At which biaxial strain in its plane does ZrPtTe2Se2 (single layer) attain a mean nearest-neighbour distance of 2.615 Å, to within 0.001 Å? This was determined from PBEsol calculations performed with VASP. Calculations are available only at the following settings: -1.5, 0, +1.5 and +3 %.

The first run, at +1.5 %, gives 2.611 Å.
It is known that stretching a crystal usually moves its atoms apart. As the value so far was too low, the search moved to +3 %, where the result was 2.618 Å.
Although the target of 2.615 Å is bracketed by the results at the adjacent settings +1.5 % and +3 %, neither result lies within the tolerance. Of the two, +3 % comes closest, giving 2.618 Å. Interpolating linearly between them places the target near +2.4 %.